Looking for the pressure that gives ZnCO3 (R-3c) the wanted density

Goal for ZnCO3 (R-3c): find the pressure at which its density reaches 4.56 g/cm³, within 0.02 g/cm³. We calculate this with PBEsol in Quantum ESPRESSO. The available settings are limited to 0, 2.5, 5 and 10 GPa, and the answer must be sought among these.

First run at 0 GPa: 4.46 g/cm³. The value so far is too low. Since pressure raises the density, the next run uses 2.5 GPa, which gives 4.55 g/cm³. Close enough to 4.56 g/cm³, so we're done.